### Finding a target formation energy within crystals of space group P3m1 that contain carbon

Among 10 crystals of space group P3m1 that contain carbon, I search for a formation energy of −0.2489 eV/atom within 0.0300 eV/atom, using LDA in GPAW for one candidate after another.

The volume per atom of each candidate is known from earlier calculations and is listed below.

| candidate | volume per atom (Å³) |
|---|---|
| NbMoSiC | 12.69 |
| Ti2Cr2SiC3 | 10.03 |
| TiSi3C4 | 10.78 |
| Si4Ge3Pb2C3 | 17.32 |
| TaWMo2C4 | 10.23 |
| Ge5SnC2 | 19.14 |
| Si2GeSnC2 | 15.04 |
| Si3Ge5Pb3C | 23.28 |
| SnPbSeC | 23.78 |
| V2GeSnC2 | 14.62 |

I chose candidates with this in mind: among crystals of space group P3m1 that contain carbon, earlier results show that the formation energy is mostly higher where the volume per atom is larger.

1. My first calculation is for Si3Ge5Pb3C and gives 0.4413 eV/atom.
2. That is too high, so I take a crystal with a smaller volume per atom next: Si2GeSnC2, with 15.04 Å³. It gives 0.3971 eV/atom.
3. Since the value is above the target, I choose Ti2Cr2SiC3, whose volume per atom is smaller at 10.03 Å³. Its result is −0.4482 eV/atom.
4. From a straight line through the last two points, the target should lie at a volume per atom of about 11.21 Å³. Among the remaining crystals, TiSi3C4 at 10.78 Å³ is closest. It gives −0.1491 eV/atom.
5. Too high, so next comes TaWMo2C4 with a smaller volume per atom of 10.23 Å³, giving −0.2582 eV/atom.

It matches the target of −0.2489 eV/atom, so the search ends with this crystal.